Which pressure gives InFeAgPd (F-43m) a Fermi velocity of 4.031 ×10⁵ m/s, to a tolerance of 0.020 ×10⁵ m/s? Runs with PBEsol in the unnamed plane-wave code settle the question. Calculations are available at the following settings only: 0, 2, 4 and 8 GPa.

A first run at 0 GPa gives 4.112 ×10⁵ m/s.

At the extreme setting used first, the value was too high. This leaves only the settings on one side to be tried. The run at 2 GPa gives 4.025 ×10⁵ m/s.

This falls within the tolerance of the target, so the search ends.

By interpolation between runs, the setting for exactly 4.031 ×10⁵ m/s is roughly 1.86 GPa.